## Search for a chosen band gap among crystals that contain gallium

The search looks among 11 crystals that contain gallium for one with a band gap of 2.150 eV, within 0.100 eV. Each candidate is calculated in turn with HSEsol in VASP 6.6.1. The crystal structures had been relaxed with PBEsol before these calculations.

The mean atomic mass is already available for each candidate. It is shown in the table.

| candidate | structure | mean atomic mass (u) |
|---|---|---|
| AlGaIn2O6 | P-6m2 | 42.23 |
| GaSbN2 | P3m1 | 54.87 |
| Al3Ga2As5 | Imm2 | 59.50 |
| Ga2AsP | Pmn2_1 | 61.34 |
| GaAlP2 | R3m | 39.66 |
| Cr2GaCuSe6 | R3 | 71.11 |
| ScAl2Ga3N6 | P31m | 32.68 |
| GaIn2Sb2P | P3m1 | 95.64 |
| AlGaInN3 | Cm | 42.26 |
| GaIn3Sb3As | Pmm2 | 106.80 |
| Sc2GaInS6 | R3 | 46.68 |

Earlier results for crystals that contain gallium suggest a rule. A higher mean atomic mass mostly comes with a smaller band gap. Candidates were chosen with this in mind. The search begins with GaSbN2, which gives 0.348 eV. This falls short of the target. GaAlP2 is chosen next, since its mean atomic mass of 39.66 u is lower. The result is 2.123 eV. This crystal is therefore the one sought.